This search looks for the biaxial strain in the (010) plane that gives Ge2Sn2Te3S (Cm) a mean nearest-neighbour distance of 2.8280 Å, within 0.0007 Å. Each run is a calculation with PBE in VASP. Runs were possible at a fixed set of values, namely -2, -1, 0, +1 and +2 %.

The first run, at 0 %, gives 2.8240 Å. So far the value is too low. Physics tells us that stretching a crystal usually moves its atoms apart. That points the search toward +1 %. The run there gives 2.8282 Å. This result is close enough to the target of 2.8280 Å. The search is over after two runs.